## Target lattice parameter a for CuPt (R-3m) through adjustment of the share of Pt replaced by Ag

The target is a lattice parameter a of 2.724 Å for CuPt (R-3m), with a tolerance of 0.001 Å. We vary the share of Pt replaced by Ag and calculate each setting with PET-MAD-S 1.6 in UPET 0.3.1. Keep in mind that calculations can be run only at 0, 6.25, 12.5 and 25 %, so the answer has to be one of these settings.

We start at 6.25 % and obtain 2.731 Å.

Too high so far. We need a second point to see the trend, and a run at 25 % gives 2.749 Å.

That step moved away from the target. The next run is at 0 %, on the other side, and gives 2.724 Å.

That is close enough to the target of 2.724 Å, and the search stops after three runs.